Among 11 crystals with the cubic perovskite structure, we seek one with an effective electron mass of 0.25 mₑ to within 0.01 mₑ, calculating the effective electron mass with LAK in VASP for one candidate at a time. The candidates are listed below together with their band gap, as obtained in earlier calculations.

```
candidate	band gap (eV)
CsPbBr3	2.39
SrZrO3	3.98
KCaCl3	5.38
CsSnBr3	0.98
SrTiO3	2.40
KTaO3	2.79
CaZrO3	4.00
LaAlO3	4.11
CsCdBr3	1.70
KPbCl3	2.86
SrHfO3	4.53
```

Previous results for crystals with the cubic perovskite structure reveal a positive correlation: those with a larger band gap mostly exhibit a larger effective electron mass. This informs the order of evaluation. The initial calculation, for CsCdBr3, returns an effective electron mass of 0.21 mₑ. With the value too low, a larger band gap is sought, and CsPbBr3 (2.39 eV) is selected. It returns 0.25 mₑ. Agreement with 0.25 mₑ is achieved within the tolerance, identifying this crystal as the one sought.